The question: which of 10 crystals with the fluorite structure has a Fermi velocity of 2.01 ×10⁵ m/s, within 0.40 ×10⁵ m/s? We calculate the Fermi velocity with LDA in FLEUR, one candidate at a time. The geometries come from an earlier relaxation with PBEsol. The table below gives the mean atomic mass of each candidate, which is known beforehand.

```
candidate  mean atomic mass (u)
TiSi2                     34.68
VCl2                      40.61
PrO2                      57.64
SiGe2                     57.78
WSi2                      80.00
NiAs2                     69.51
AuSb2                    146.83
NiRu2                     86.94
ZrH2                      31.08
IrSn2                    143.21
```

The choice is guided by earlier results for crystals with the fluorite structure, in which those with a higher mean atomic mass mostly have a higher Fermi velocity.

1. We begin with AuSb2, which gives 11.44 ×10⁵ m/s.
2. Since the result is above the target, we pick VCl2, with a lower mean atomic mass of 40.61 u. Result: 2.07 ×10⁵ m/s.

So this is the crystal we wanted, and the search ends here.